# BiSbAs2O10 (P-1): finding the biaxial strain in the (100) plane that gives a chosen mean nearest-neighbour distance

The question is which biaxial strain in the (100) plane gives BiSbAs2O10 (P-1) a mean nearest-neighbour distance of 1.8085 Å, to within 0.0007 Å. I answered it with PBE calculations in VASP 6.6.1. Runs are only available at -2, -1, 0, +1 and +2 %.

First run at 0 %, result 1.8010 Å.

Since stretching a crystal usually moves its atoms apart and the value so far is too low, +2 % is the next setting to try. It gives 1.8085 Å.

That meets the target of 1.8085 Å within the tolerance, so no further runs are needed.